Determination of the pressure at which TaB2 (P6/mmm) attains a specified lattice parameter a

Which pressure gives TaB2 (P6/mmm) a lattice parameter a of 3.079 Å, to a tolerance of 0.001 Å? Runs with PBEsol in the unnamed code settle the question. Runs can be performed only at 0, 2, 4 and 8 GPa.

The first calculation, at 0 GPa, yields 3.085 Å.

The value so far is too high. Since pressure usually shortens the lattice parameters, the next setting is 2 GPa, which gives 3.080 Å.

This falls within the tolerance of the target, so the search ends.